For SnH9C3I (P2_1/m), we vary the pressure and calculate the density with rVV10 in the unnamed plane-wave code until it meets 3.36 g/cm³, within 0.04 g/cm³. We can run calculations only at 0, 1.5, 3 and 4.5 GPa.

The search begins at 0 GPa, with a result of 2.61 g/cm³. The current result is too low, and pressure raises the density. The next run therefore uses 1.5 GPa and yields 2.97 g/cm³.

From a linear estimate on the last two points, the target lies at about 3.1 GPa. The run at the nearest setting, 3 GPa, gives 3.19 g/cm³. The last two runs, joined by a straight line, point to roughly 4.2 GPa. At 4.5 GPa, the nearest available setting, the result is 3.36 g/cm³. That is within the tolerance, which ends the search after four runs.

The table below gives each run in turn, in the order in which it was made.

| pressure (GPa) | density (g/cm³) |
|---|---|
| 0 | 2.61 |
| 1.5 | 2.97 |
| 3 | 3.19 |
| 4.5 | 3.36 |